The pressure at which the change in volume per atom of TiTaSiC (R3m) reaches −1.88 %, within 0.20 %, is sought by calculations with PBE in VASP. Runs are restricted to 1.5, 3, 4.5 and 6 GPa.

A first run is made at 1.5 GPa and gives −0.82 %. The first run was made at one end of the available settings, and its value was too high. Only settings on one side remain, so 3 GPa was run next. It gave −1.61 %. The last step went the right way but not far enough, so 4.5 GPa, further on, is run next. It gives −2.37 %. −1.88 % is bracketed by the results for 3 GPa and 4.5 GPa, two neighbouring settings, but neither result is within the tolerance, so no setting is found. The nearest result, −1.61 %, was obtained for 3 GPa. Interpolation along a straight line between the two gives about 3.5 GPa.